### Finding the pressure that gives Cd (hcp) the wanted minimum optical phonon frequency

Which pressure gives Cd (hcp) a minimum optical phonon frequency of 50.4 cm⁻¹, within 0.4 cm⁻¹? Calculations with PBE+D4 in the unnamed plane-wave code settle this. The workflow accepts only 0, 1, 2, 3 and 4 GPa as settings, so the answer has to come from this list.

Starting at 0 GPa, we obtain 41.9 cm⁻¹.

Our first run sits at an extreme setting, and its value comes out too low. Only settings on one side remain, so we try 2 GPa next, which gives 46.4 cm⁻¹.

A straight line through the last two runs reaches the target at about 3.8 GPa. The nearest available setting is 4 GPa, which gives 50.4 cm⁻¹.

The result falls within the tolerance, and we stop after three runs.

The table gives the full list of runs in the order in which they were made.

```
pressure (GPa)  min. optical phonon at Γ (cm⁻¹)
0                                          41.9
2                                          46.4
4                                          50.4
```